# Setting the lattice parameter a of SnF2 (P4_12_12) by adjusting the share of Sn replaced by Ge

The aim is to find the share of Sn replaced by Ge at which the lattice parameter a of SnF2 (P4_12_12) equals 4.935 Å to within 0.008 Å. I use PBEsol calculations carried out with VASP 6.6.1. The settings available to me were 0, 25, 50, 75 and 100 %, and I have no results in between.

I begin at 75 %, where I find 4.953 Å. The value lies above the target. With only one point I cannot tell the direction, so I try 50 % next and obtain 4.981 Å.

From a linear estimate based on the last two runs, I expect the target near 91 %. I run the closest available setting, 100 %, and obtain 4.913 Å. I end this search without a suitable setting. The target of 4.935 Å falls between the results of the neighbouring settings 75 % and 100 %, and both lie outside the tolerance. The better of them is 75 %, giving 4.953 Å. A straight-line estimate between them puts the target near 86 %.